Finding the share of Ni replaced by Pt at which Ni4W (I4/m) attains a chosen maximum zone-centre vibration frequency

At what share of Ni replaced by Pt does Ni4W (I4/m) reach a maximum zone-centre vibration frequency of 271.0 cm⁻¹, within 5.0 cm⁻¹? I addressed this with a series of PBEsol calculations in the unnamed plane-wave code. Calculations can be carried out only at the following settings: 0, 25, 50, 75 and 100 %.

I began at 50 % and obtained 224.5 cm⁻¹. The result is too low, but one point cannot show the direction of change, so I added a run at 25 %. This gave 251.9 cm⁻¹.

A linear estimate from the last two runs places the target near 8 %. I therefore ran at 0 %, the closest setting available, and obtained 271.9 cm⁻¹. This is close enough to 271.0 cm⁻¹ to fall within the tolerance, so no further runs were needed.